**Screening elemental crystals for a set density of states near the Fermi level**

Here we ask which of 9 elemental crystals comes within 0.006 states/eV per atom of a density of states near the Fermi level of 0.477 states/eV per atom. Calculations with PBE+D3 in GPAW are run for one candidate after another. For each candidate, the volume per atom is already known from earlier calculations. The values are collected in the following table.

| candidate | structure | volume per atom (Å³) |
|---|---|---|
| Se | Pm-3m | 22.122 |
| Cd | hcp | 21.497 |
| Al | fcc | 16.094 |
| Si | I4_1/amd | 15.162 |
| In | hcp | 26.474 |
| In | P6/mmm | 26.666 |
| Ga | fcc | 18.262 |
| In | I4/mmm | 26.312 |
| Cd | P6/mmm | 22.308 |

We can use what earlier results tell us about elemental crystals. In these, the ones with a larger volume per atom mostly also have a higher density of states near the Fermi level, and this steers the search. Our first calculation is for In (I4/mmm), with a result of 0.438 states/eV per atom. Too low. The next candidate should have a larger volume per atom, so we pick In (P6/mmm), with 26.666 Å³, and get 0.530 states/eV per atom. Too high. The next candidate should have a smaller volume per atom, so we pick In (hcp), with 26.474 Å³, and get 0.476 states/eV per atom. This crystal matches the target of 0.477 states/eV per atom, so the search ends after three runs.